### Crystals of space group P-3m1: matching a target formation energy

Target: a formation energy of -1.1931 eV/atom, within 0.1000 eV/atom. The candidates are 12 crystals of space group P-3m1. Their formation energy is calculated one by one with MACE-MPA-0 in MACE 0.3.16.

For each candidate, the mean nearest-neighbour distance is known from previous calculations. The table collects these values.

```json
[
  {"candidate": "Zr2CN4", "mean nearest-neighbour distance (Å)": 1.735},
  {"candidate": "Ge3Sn", "mean nearest-neighbour distance (Å)": 2.515},
  {"candidate": "CoNiS2", "mean nearest-neighbour distance (Å)": 2.337},
  {"candidate": "LaAl2Ge2", "mean nearest-neighbour distance (Å)": 2.688},
  {"candidate": "Ba3Zr2SnO9", "mean nearest-neighbour distance (Å)": 2.285},
  {"candidate": "Zr3HfMo2N6", "mean nearest-neighbour distance (Å)": 2.254},
  {"candidate": "Sc3GaCu4O8", "mean nearest-neighbour distance (Å)": 1.912},
  {"candidate": "LaSc2AlO6", "mean nearest-neighbour distance (Å)": 2.103},
  {"candidate": "Ti2WN3", "mean nearest-neighbour distance (Å)": 2.123},
  {"candidate": "Ga3Ni2", "mean nearest-neighbour distance (Å)": 2.444},
  {"candidate": "SiSn", "mean nearest-neighbour distance (Å)": 2.559},
  {"candidate": "ZrMo2N3", "mean nearest-neighbour distance (Å)": 2.186}
]
```

Earlier results for crystals of space group P-3m1 show a trend. Those with a larger mean nearest-neighbour distance mostly have a higher formation energy. This guides the choice. The rule applies only to crystals of space group P-3m1.

1. A first calculation for LaSc2AlO6 gives -3.2195 eV/atom.
2. Too low. The next pick is SiSn, whose mean nearest-neighbour distance is larger, at 2.559 Å. The result is 0.1495 eV/atom.
3. The last two results suggest, on a straight line, a mean nearest-neighbour distance of about 2.377 Å. The nearest candidate still open is CoNiS2 (2.337 Å). Its result is -0.2720 eV/atom.
4. The result is above the target. So a crystal with a smaller mean nearest-neighbour distance comes next: Ti2WN3, at 2.123 Å. It yields -1.1898 eV/atom.

It matches the target of -1.1931 eV/atom. The search stops after four runs.